Goal: a volume per atom of 17.841 Å³ (within 0.020 Å³) for ZnPbO2 (P4/nmm), to be reached by adjusting the biaxial strain in the (001) plane. All runs used PBEsol in VASP. Runs were possible only at 0, +1, +2 and +3 %.

The series began at +2 %, with a result of 18.003 Å³.

The value so far was too high. Since stretching a crystal usually gives it more volume, the next run used 0 %, on the side this pointed to, and gave 17.674 Å³.

A straight line through the last two runs reached the target at about +1.0 %. The nearest available setting was +1 %, which gave 17.834 Å³.

The result lay within the tolerance, so the search stopped there.